At which strain along [100] under uniaxial stress does the mean nearest-neighbour distance of Rb2CaHfSe4 (C2/m) reach 2.877 Å, within 0.001 Å? We answer this with PBEsol calculations in VASP. Runs can be performed at 0, +1.2, +2.4 and +3.6 %, but not at any intermediate setting.

Starting at 0 %, we obtain 2.873 Å.

The value we have is too low, and stretching a crystal usually moves its atoms apart. This places the next run at +1.2 %, which returns 2.877 Å.

That result meets the target of 2.877 Å within the tolerance, and we stop after two runs.